The question was which of 9 films with (110) faces has an ionisation energy of 6.8 eV, within 0.1 eV. The ionisation energy was calculated with PBE0@PBE in GPAW 26.7.0, for one candidate at a time. The crystal structures had been relaxed with r2SCAN before these calculations were made. Listed below is the band gap of each candidate, taken from earlier calculations.

```
candidate     crystal structure              film  band gap (eV)
HfSiO4(110)            I4_1/amd             4.6 Å            6.6
Si3Sn(110)                 C2/m  11.6 Å, H-capped            2.3
CdSe(110)           zinc blende             4.3 Å            3.4
AlN(110)            zinc blende            12.4 Å            4.7
Cs3AlF6(110)              Fm-3m            13.0 Å            7.7
RbBr(110)             rock salt             9.9 Å            5.6
SiO2(110)                C222_1            13.0 Å            4.5
HfSnS4(110)                Imma            10.3 Å            2.7
ZnS(110)            zinc blende            11.4 Å            4.3
```

For films with (110) faces, a larger band gap has been found in earlier results to go mostly with a higher ionisation energy. The choice was guided by this.

For ZnS(110), the first candidate, the ionisation energy came out as 7.3 eV. The result exceeded the target, and CdSe(110), whose band gap was 3.4 eV, was chosen for its smaller band gap. It gave 6.7 eV. This crystal is therefore the one that was looked for, and the search was ended there.